Calculations with r2SCAN+rVV10, performed in VASP, are used to determine the strain along [11-20] under uniaxial stress at which the density of Pt3Te2Se2S2 (P3m1) equals 9.12 g/cm³ to within 0.01 g/cm³. Within this study, a crystal can be evaluated at -1.5, 0, +1.5 and +3 % only.

At 0 %, the initial calculation yields 9.08 g/cm³.

The result lies below the target. To establish which way to proceed, the calculation is repeated at +1.5 %, with the result 9.12 g/cm³.

The target of 9.12 g/cm³ is thereby met within the tolerance, and the search stops here.